This workflow looks for the pressure that brings the band gap of BaSrHf2O6 (P4/mmm) to 3.794 eV, allowing a deviation of 0.005 eV, and answers the question with TPSS calculations in VASP 6.6.1. The structures used here were relaxed beforehand with PBE, a separate method from the one used for the properties. Calculations are limited to a fixed set of settings, namely 0, 2.5, 5, 7.5 and 10 GPa.

Starting at 0 GPa, the workflow obtains 3.700 eV. With the starting setting at the edge of what is available and its result below the target, the search can only proceed in one direction. It moves to 5 GPa, where the calculation returns 3.752 eV. Following a straight line through the previous two runs, the target should lie near 9.0 GPa. The nearest setting that can be used is 10 GPa, and it yields 3.794 eV. This meets the target within the allowed tolerance, and the search ends with three runs in total.